# Volume per atom of Cd2AsCl (P3m1) as a function of biaxial strain in the (0001) plane

This section searches for the biaxial strain in the (0001) plane that gives Cd2AsCl (P3m1) a volume per atom of 30.5 Å³, with a tolerance of 0.1 Å³. All runs use PBE, as implemented in CP2K 2026.2. The available settings are limited to -3.6, -2.4, -1.2 and 0 %.

At 0 %, the first run yields 31.2 Å³.
Given that stretching a crystal usually gives it more volume and that the present value is too high, the next run uses -2.4 %. Its result is 30.5 Å³.
The target value 30.5 Å³ is reached within the tolerance, which ends the search.